We search for the pressure that brings the density of MoS2 (R3m) to 5.24 g/cm³ within 0.01 g/cm³, using PET-OMat-S+D3(BJ) in UPET. We can run calculations only at 0, 0.5, 1, 1.5 and 2 GPa.

The search begins at 0.5 GPa, which gives 5.13 g/cm³. The current result is too low, and pressure raises the density. The search therefore tries 1 GPa next and obtains 5.19 g/cm³. A linear estimate from the last two results points to roughly 1.42 GPa, so the next run goes to 1.5 GPa, the closest available setting, and returns 5.24 g/cm³. The result lies within the tolerance, which ends the search after three runs.